Calculations with PBEsol in Quantum ESPRESSO 7.5 were used to find the biaxial strain in the (0001) plane at which the minimum optical phonon frequency of Al2O3 (R-3c) came to 296.5 cm⁻¹, to within 0.6 cm⁻¹. Runs were available for 0, +0.75, +1.5 and +2.25 %, and only for these.

A first run was made at +0.75 %. It gave 292.9 cm⁻¹. A second run was made at +1.5 %, because the value was too low and one run did not show the direction. This run gave 288.8 cm⁻¹. A straight line through the last two runs reached the target at about +0.09 %. The nearest available setting was 0 %, which gave 296.9 cm⁻¹. The search ended here, since the result was within the tolerance.